This section looks for the strain along [001] under uniaxial stress that gives Cd5SeS4 (Imm2) a band gap of 1.144 eV, allowing a tolerance of 0.003 eV. The calculations were carried out with PBE in SIESTA 5.4.2. The crystal structures had already been relaxed with PBEsol before these calculations were done. Because the available runs cover just -2.4, -1.2, 0, +1.2 and +2.4 %, the question can only be answered to the resolution of these settings.

I started at 0 %, which gives 1.116 eV. The result is too low, and a second point is needed to know which way to go. At +1.2 % the value is 1.085 eV. A linear estimate based on the last two runs gives about -1.1 %. The nearest available setting is -1.2 %, and there the result is 1.145 eV. As this falls within the tolerance, no further runs were needed.